Finding the thickness of a film with (100) faces at which SnO2 (P4_2/mnm) reaches the wanted mean nearest-neighbour distance

For SnO2 (P4_2/mnm), the aim is to find the thickness of a film with (100) faces at which the mean nearest-neighbour distance becomes 2.010 Å, within 0.002 Å. This was done with rigid-ion Morse, using LAMMPS. Keep in mind that we can run it at 4.8, 7.2, 9.5 and 11.9 Å, and at no other setting.

I started at 9.5 Å, which gave 2.001 Å.
This is below the target, but a single run doesn't show which way to move. A second run at 11.9 Å gave 2.009 Å.
That meets the target within the tolerance, so there was no need to go further. In all, the search used two runs.